Among 12 crystals that contain aluminium, the aim is to find one with an effective hole mass of 0.54 mₑ, within 0.03 mₑ. The effective hole mass is calculated with LDA in CP2K 2026.2, one candidate at a time.

The table below lists the band gap for each candidate. These values come from earlier calculations.

\begin{tabular}{lrr}
\hline
candidate & structure & band gap (eV) \\
\hline
MgAlGaSe4 & I-4 & 2.13 \\
Al2GaInSb4 & Cm & 0.47 \\
ScAlN2 & R-3m & 0.59 \\
YAlO3 & Imma & 4.33 \\
Sc2Al2InN5 & C2/m & 1.08 \\
Al7Sb3As4 & R3m & 0.74 \\
Sc2Al2GaN5 & R3m & 2.68 \\
Al2GaSb2P & Cm & 0.72 \\
ScAl2InN4 & P3m1 & 1.69 \\
AlGa2InSb4 & Pm & 0.30 \\
AlGa2N3 & Imm2 & 2.61 \\
Al2Ga4SbAs2P3 & Cm & 0.65 \\
\hline
\end{tabular}

Among crystals that contain aluminium, the band gap and the effective hole mass mostly rise together, according to earlier results. The search uses this relation. The search starts with AlGa2InSb4, which gives 0.05 mₑ. The target lies above this value. The next crystal should have a larger band gap, and AlGa2N3, at 2.61 eV, is chosen. Its result is 0.52 mₑ. This crystal is therefore the one sought, and the search ends.